Matching a wanted elastic constant C33 within crystals that contain oxygen

We search 14 crystals that contain oxygen for an elastic constant C33 of 223.3 GPa, within 10.0 GPa. Each candidate is calculated in turn with SevenNet-l3i5+D3(BJ) in SevenNet.

Earlier calculations provide the volume per atom for each candidate, as listed in the table.

```
candidate            volume per atom (Å³)
LaYScAlO6 (R3)                      12.45
LiTaO3 (R3c)                        10.63
LaScTa2O8 (I-4)                     12.51
BaGaBCl2O3 (P6_3/m)                 16.78
MgCd4O5 (R3m)                       15.80
ScZnInO4 (R3m)                      12.84
ScAlO3 (R32)                        10.14
Mg2AlGa3O8 (R-3m)                   10.32
LaY2ScO6 (R3)                       14.25
AlInO3 (R32)                        10.71
ZrHfSiGeO8 (I-4m2)                  11.42
ZrHfSiGeO8 (I-4)                    10.19
NbInGe2O8 (I-4m2)                   11.73
ZrHfPb2O6 (R3m)                     14.66
```

For crystals that contain oxygen, a larger volume per atom mostly goes with a lower elastic constant C33. The search uses this trend to pick candidates. For Mg2AlGa3O8, the first candidate, the elastic constant C33 is 314.6 GPa. Too high. The next candidate should have a larger volume per atom. LaYScAlO6, at 12.45 Å³, gives 219.1 GPa. This crystal meets the target of 223.3 GPa. No more candidates need testing.